## Locating the pressure at which TaNbS5 (Imma) reaches a target lattice parameter b

The aim is to find the pressure that brings the lattice parameter b of TaNbS5 (Imma) to 9.447 Å, within 0.003 Å. We answer this with PBE in VASP. The available settings are limited to 0, 0.5, 1, 1.5 and 2 GPa.

The search begins at 0 GPa, which gives 9.489 Å. We know that pressure usually shortens the lattice parameters. As the present value is too high, the search continues with 0.5 GPa and obtains 9.475 Å. A linear estimate from the last two runs places the target near 1.50 GPa. We run the closest available setting, 1.5 GPa, and obtain 9.449 Å. This value is within the tolerance, which ends the search.